Target shear modulus search across crystals of space group P2/m that contain tellurium

This search covers 14 crystals of space group P2/m that contain tellurium. The aim is a shear modulus of 14.7 GPa, within 1.0 GPa, calculated with MACE-MPA-0 in MACE 0.3.16, one crystal after another. Earlier calculations give the formation energy for each candidate, listed in the table below.

```
candidate   formation energy (eV/atom)
Zr2HfSnTe8                      -0.686
ZnSnPb2Te4                      -0.312
Zn4Te2SeS                       -0.303
MgSnPb2Te4                      -0.487
Sn4Te2SeS                       -0.356
HgSnPb2Te4                      -0.289
Ge4Te2SeS                       -0.139
Pb4Te2SeS                       -0.484
IrMoTe2Se2                      -0.221
Pb4TeSeS2                       -0.502
OsMoTe2Se2                      -0.087
Co3NiTe4                        -0.107
Pb4TeSeSO                       -0.545
Co3CuTe4                        -0.050
```

Among crystals of space group P2/m that contain tellurium, a higher formation energy mostly goes with a higher shear modulus, according to earlier results. The search uses this to pick candidates.

OsMoTe2Se2 goes first, with a shear modulus of 41.2 GPa. We need a lower value and turn to Pb4TeSeSO, with a lower formation energy of -0.545 eV/atom. It returns 15.3 GPa. That settles it. This crystal is the one sought, found after two runs.